Search over pressure for TiAl (P4/mmm). Target lattice parameter c: 3.86 Å within 0.01 Å. Each run is a PBEsol calculation in Quantum ESPRESSO. Calculations can be done for 0, 5, 10, 15 and 20 GPa and for no other settings.

The search starts at 0 GPa, which gives 4.04 Å. Pressure usually shortens the lattice parameters. The value so far is too high. So 5 GPa is tried next. It gives 3.99 Å. By a straight line through the last two results, the target lies near 18.0 GPa. 20 GPa is the closest setting available. It yields 3.87 Å. This is within the tolerance. The search ends here.